This search aims to find the thickness of a film with (11-20) faces at which Al2PN (R3m) attains a mean nearest-neighbour distance of 1.936 Å, to within 0.003 Å, using PET-OMat-S calculations in UPET. Only the settings 3.4, 5.2, 6.9 and 8.6 Å were available for the calculations, and any answer must be drawn from them.

The first run, at 8.6 Å, gives 1.994 Å. With the first run at a limit of the range and its value too high, the search could move in one direction only. It turned next to 5.2 Å, and the result was 1.978 Å. Since the last change was in the right direction but too small, we go further to 3.4 Å and obtain 1.937 Å. This lies within the tolerance, so the search ends here.

The following table summarizes each of the runs described above, listed in the order they were made.

```
thickness (Å)  mean nearest-neighbour distance (Å)
8.6                                          1.994
5.2                                          1.978
3.4                                          1.937
```